15 films that contain germanium are candidates. Goal: work function 4.351 eV within 0.040 eV. The work function of each is computed in turn with PBE in GPAW 26.7.0. The mean nearest-neighbour distance of each candidate is known from earlier calculations:

| candidate | crystal structure | film | mean nearest-neighbour distance (Å) |
|---|---|---|---|
| HfTiSi2Ge2(110) | F222 | 8.7 Å | 2.59 |
| Si3Ge2C(100) | I-4m2 | 7.3 Å | 2.15 |
| W2SiGe3(010) | Amm2 | 7.0 Å | 2.57 |
| Ru2SiGe(100) | P2_1 | 9.6 Å | 2.45 |
| Hf3Ge2(100) | P4/mbm | 7.2 Å | 2.72 |
| HfTaNbGe6(001) | – | 14 Å, Hf at the surface | 2.69 |
| FeMoGe2(001) | P2_1 | 9.8 Å | 2.40 |
| PdPtGe2(100) | Pmn2_1 | 3.7 Å | 2.55 |
| NiPtGe2(010) | Pmc2_1 | 6.1 Å | 2.42 |
| PtGe(010) | Pnma | 5.6 Å | 2.49 |
| W3Si5Ge(010) | Imm2 | 14.6 Å | 2.59 |
| NbWSi2Ge2(010) | Amm2 | 9.4 Å | 2.61 |
| GeSn(10-10) | NiAs type | 14.2 Å | 2.88 |
| W3Si4Ge2(100) | Fmm2 | 4.6 Å | 2.56 |
| Fe2SiGe(001) | P2_1 | 13.8 Å | 2.33 |

Among films that contain germanium, a larger mean nearest-neighbour distance mostly goes with a smaller work function, according to earlier results. The search uses this. Fe2SiGe(001) is calculated first: 4.535 eV. Too high. Next is NiPtGe2(010), with the larger mean nearest-neighbour distance of 2.42 Å, giving 4.684 eV. NiPtGe2(010) moves the value away from the target. The rule of thumb fails here, and mean nearest-neighbour distance is not the only factor. The search continues. A candidate with a larger mean nearest-neighbour distance should bring the value down. The next one is HfTiSi2Ge2(110), whose mean nearest-neighbour distance is 2.59 Å, and it gives 3.989 eV. By a linear estimate from the last two results, the target lies at about 2.50 Å in mean nearest-neighbour distance. Next is PtGe(010) (2.49 Å): 4.667 eV. The last two results, joined by a straight line, place the target near a mean nearest-neighbour distance of 2.54 Å. PdPtGe2(100), with 2.55 Å, is closest of those left. Result: 4.837 eV. The result for PdPtGe2(100) moved away from the target, against the rule of thumb. Mean nearest-neighbour distance is not all that counts. The search continues. A candidate with a larger mean nearest-neighbour distance should bring the value down. The next one is W2SiGe3(010), whose mean nearest-neighbour distance is 2.57 Å, and it gives 4.365 eV. This crystal matches the target of 4.351 eV. The search ends after six runs.